For Zn4CdSe4S (R3m), the mean nearest-neighbour distance should come to 2.4609 Å, within 0.0010 Å, and the task is to find the strain along [0001] under uniaxial stress that does this. Calculations are made with PBE in VASP. Runs are possible only at the following settings: -1.5, -0.75, 0, +0.75 and +1.5 %.

Starting at 0 %, the calculation gives 2.4646 Å. The value so far is too high. Since stretching a crystal usually moves its atoms apart, the next run moves to -0.75 %, which gives 2.4588 Å. No setting reaches the target of 2.4609 Å within the tolerance. The neighbouring settings -0.75 % and 0 % give results on either side of it, but neither is close enough. The closest is -0.75 %, with 2.4588 Å. A straight line between the two results reaches the target at about -0.48 %.